### Finding the pressure that gives NaCoO2 (R-3m) a chosen change in volume per atom

At what pressure does the change in volume per atom of NaCoO2 (R-3m) come to −6.162 %, within 0.400 %? I answered this with PBE calculations in VASP. The calculations were limited to the settings 5, 10, 15 and 20 GPa. Any answer therefore refers to one of these values rather than to a point in between.

The first run, at 20 GPa, gives −10.670 %. The first run used the setting at one end of the available range, and the value it gave was too low. This meant that only the settings on one side of it were left to try, so the next run used 15 GPa, which gave −8.551 %. A linear estimate based on the last two runs gives about 9.4 GPa. The nearest available setting is 10 GPa, and there the result is −6.134 %. This is close enough to −6.162 % to meet the tolerance, and so the search ended.